## Identifying a crystal with a set band gap among crystals of space group P1 that contain hydrogen

The aim is a band gap of 8.05 eV (within 0.20 eV) among 11 crystals of space group P1 that contain hydrogen. PBE calculations in VASP treat one candidate at a time.

For every candidate, mean atomic mass is known in advance:

```
candidate  mean atomic mass (u)
BaBe5H10                  12.03
H                          1.01
ZnH2I4                    82.14
H9O4F                      6.58
RbH2                      29.16
H11NO4                     5.57
H4C6NClO2                 11.25
LiTmH4                    29.98
Ti36H                     46.60
Mg12H                     22.51
TiH5                       8.82
```

Guided by earlier results for crystals of space group P1 that contain hydrogen, in which a higher mean atomic mass mostly accompanies a smaller band gap, the search picks candidates accordingly. The first candidate, H11NO4, gives a band gap of 4.48 eV. Next is H, whose mean atomic mass of 1.01 u is lower. Its result is 8.13 eV. H meets the target with 8.13 eV, after two runs.